At what biaxial strain in the (110) plane is the mean nearest-neighbour distance of BaTe (rock salt) equal to 3.42 Å, within 0.01 Å? We settle this with PBEsol calculations in Quantum ESPRESSO 7.5. Calculations can be done at -1.5, 0, +1.5 and +3 % and at no other settings.

The first run, at +3 %, gives 3.49 Å. We are too high at the moment. Recall that stretching a crystal usually moves its atoms apart. Following that, we try 0 % next, which gives 3.47 Å. Closer, but short of the target, so the next run is at -1.5 %, a bit further. Result: 3.42 Å. That meets the target, so we stop after three runs.